### Progress on screening crystals that contain boron by density

We have 13 crystals that contain boron and want one whose density is 2.91 g/cm³, give or take 0.40 g/cm³. The density is calculated with LDA in ABINIT, one candidate at a time.

Below is the mean atomic mass for every candidate, known before the search starts.

| candidate | structure | mean atomic mass (u) |
|---|---|---|
| TiB2 | P6/mmm | 23.16 |
| HfB2 | P6/mmm | 66.70 |
| ScB2 | P6/mmm | 22.19 |
| BAs | zinc blende | 42.87 |
| BP | zinc blende | 20.89 |
| NbB2 | P6/mmm | 38.18 |
| WB | Cmcm | 97.33 |
| MgB2 | P6/mmm | 15.31 |
| FeB2 | P6/mmm | 25.82 |
| CrB | rock salt | 31.40 |
| RuB2 | Pmmn | 40.90 |
| WB2 | P6/mmm | 68.49 |
| ZrB2 | P6/mmm | 37.61 |

Earlier results for crystals that contain boron show that those with a higher mean atomic mass mostly have a higher density. We use this to guide the choice.

1. The search opens with RuB2. Its density is 7.82 g/cm³.
2. That is too high, so we moved to a crystal with a lower mean atomic mass: MgB2, at 15.31 u. It gives 2.75 g/cm³.

So this is the crystal we were looking for, and the search ends after two runs.